## The band gap of crystals of space group C2 and the closest match to a target

A band gap of 1.72 eV, within 0.30 eV, is the target for a search among 15 crystals of space group C2. The calculations use PBE0@PBE in GPAW, one candidate after another. Relaxation of the crystal structures was done first, with PBE. For each candidate, the mean atomic mass is already available:

| candidate | mean atomic mass (u) |
|---|---|
| Sn2CO6 | 38.38 |
| Ge2SnO6 | 40.00 |
| SiGeSn2O8 | 38.84 |
| Si2SnO6 | 30.10 |
| Zr3SiGe2N8 | 39.93 |
| SiGe3Sn2N8 | 42.53 |
| Al6SbAs2P3 | 43.87 |
| Ge2CO6 | 28.14 |
| Al2Ga4AsP2N3 | 42.65 |
| Mg2Te3C2O3 | 50.34 |
| SiO2 | 20.03 |
| Ca2WMoO8 | 40.66 |
| Si2CO6 | 18.24 |
| Zr3Ge3N8 | 43.12 |
| Ag6TeSI2 | 106.07 |

For crystals of space group C2, earlier results link a higher mean atomic mass to a smaller band gap in most cases. The choice of the next candidate follows this trend. Starting with SiGe3Sn2N8, the result is 3.06 eV. To lower the result, a crystal with a higher mean atomic mass is taken: Mg2Te3C2O3 (50.34 u). Its result is 2.64 eV. The result is too high. A crystal with a higher mean atomic mass follows, Ag6TeSI2 at 106.07 u, and gives 1.95 eV. This crystal meets the target of 1.72 eV within the tolerance and is the one that was looked for.